# Matching a target volume per atom in BaS (rock salt) by varying the biaxial strain in the (111) plane

The biaxial strain in the (111) plane is sought at which the volume per atom of BaS (rock salt) reaches 33.97 Å³, within 0.06 Å³. This is answered by calculations with PET-OMat-S in UPET 0.3.1. Runs are possible only at -1.5, -0.75, 0, +0.75 and +1.5 %.

The first run is made at 0 %. It gives 33.66 Å³.

+0.75 % is chosen next. The reason is that the current value is too low and stretching a crystal usually gives it more volume. The run at +0.75 % gives 33.94 Å³. This lies within the tolerance of the target. The search is finished after two runs.